## Setting the pressure to reach a wanted change in volume per atom for ZrGePb2N4 (Cm)

Here is a search problem. For ZrGePb2N4 (Cm), at which pressure does the change in volume per atom come to −8.937 % within 0.500 %? The runs use PBEsol in VASP 6.6.1. Only the settings 5, 10, 15 and 20 GPa are open to us, so we work with these.

Our first try is at 15 GPa, and it comes out at −12.479 %.

Too low so far. To see which way the value moves, we make a second run at 10 GPa, which gives −9.169 %.

The result falls within the tolerance, so the search is finished after two runs.